The question addressed here is which of 11 crystals of space group Fm-3m has a Young's modulus of 189.07 GPa, within 7.00 GPa. The Young's modulus is calculated with MACE-MPA-0 in MACE 0.3.16 for one candidate at a time.

For each of the candidates, the formation energy is known from previous calculations, as summarised in the table that follows.

```
candidate  formation energy (eV/atom)
SrZr2PbO6                      -2.948
Mg7Hf                           0.095
Ba2AlOsO6                      -2.377
La2ScGaO6                      -3.148
Mg7Ti                           0.097
KScTi2O6                       -2.806
Ba2ScNbO6                      -3.221
Mg7Zr                           0.044
Li6NiCl8                       -1.671
Ba2HfRuO6                      -2.716
Li6CdCl8                       -1.765
```

Previous results for crystals of space group Fm-3m suggest an opposing trend: where the formation energy is higher, the Young's modulus is mostly lower, and the search draws on this.

The first candidate is Ba2ScNbO6, and its Young's modulus is calculated to be 215.61 GPa.

The result is too high, so a candidate with a higher formation energy is needed, and KScTi2O6, at -2.806 eV/atom, gives 251.33 GPa.

The result for KScTi2O6 moved away from the target, contrary to the rule of thumb, which shows that the formation energy is not all that counts. The search nevertheless continues. With the value too high, the next choice is Li6CdCl8, which has a higher formation energy of -1.765 eV/atom and gives 45.15 GPa.

A straight line through the last two results puts the target at a formation energy of about -2.492 eV/atom. Among the remaining candidates, Ba2AlOsO6 comes nearest, with -2.377 eV/atom, and it gives 192.00 GPa.

This crystal thus meets the target of 189.07 GPa, which concludes the search.